### A target mean nearest-neighbour distance among crystals of three elements

Which of 13 crystals of three elements has a mean nearest-neighbour distance of 2.8244 Å, within 0.0400 Å? Candidates are calculated one at a time, using PET-MAD-S 1.6 in UPET 0.3.1. For every candidate, the mean atomic mass is already known:

| candidate | structure | mean atomic mass (u) |
|---|---|---|
| Cd4HgTe5 | I-4 | 128.82 |
| NaHgH3 | cubic perovskite | 45.32 |
| TaV2N3 | P-6m2 | 54.14 |
| NbPtMo2 | P4/mmm | 119.97 |
| LiAgCl2 | Pmmn | 46.43 |
| SnPb3Se4 | C2/m | 132.02 |
| LuYF6 | P2/m | 47.23 |
| Cu2AgPt | I4/mmm | 107.51 |
| Tl4Br3Cl | Cmmm | 136.59 |
| AgSnSe2 | R-3m | 96.13 |
| K5AgTe3 | P-62m | 76.24 |
| WSiGe | Cmcm | 94.85 |
| SrSnP | P4/nmm | 79.10 |

For crystals of three elements, mean atomic mass and mean nearest-neighbour distance tend to rise together. Earlier results show a higher mean atomic mass mostly paired with a larger mean nearest-neighbour distance. This steers the choice. The search starts with WSiGe. The result is 2.6251 Å. The result is too low. Next is Cu2AgPt, with a higher mean atomic mass (107.51 u). It gives 2.6522 Å. The value lies below the target. A candidate with a higher mean atomic mass is needed. NbPtMo2, at 119.97 u, gives 2.7136 Å. That is too low. The next candidate has a higher mean atomic mass: Cd4HgTe5, at 128.82 u. It gives 2.8379 Å. The result matches 2.8244 Å. This crystal is the answer.